### The minimum direct gap of In2SeS (R3m) as a function of pressure

Calculations with PBE+D3, run in Quantum ESPRESSO 7.5, were set up to find the pressure at which the minimum direct gap of In2SeS (R3m) reached 0.807 eV, give or take 0.020 eV. Before these calculations, the crystal structures had been relaxed with PBE+D3(BJ). Only a fixed set of settings was available for the simulations: 0, 2, 4 and 6 GPa.

The first run, at 0 GPa, gave 0.494 eV. Since the first run, at one end of the settings, had landed too low, the remaining candidates all lay on one side of it. The calculation at 2 GPa followed and returned 0.547 eV.

The change was in the right direction but too small, so 4 GPa was tried next and gave 0.673 eV. Fitting a straight line to the last two runs gave an estimate of about 6.1 GPa. The closest available setting was 6 GPa, and it yielded 0.813 eV. This matched 0.807 eV closely enough, and the search was complete.

The table that follows records all the runs in the order they took place.

| pressure (GPa) | minimum direct gap (eV) |
|---|---|
| 0 | 0.494 |
| 2 | 0.547 |
| 4 | 0.673 |
| 6 | 0.813 |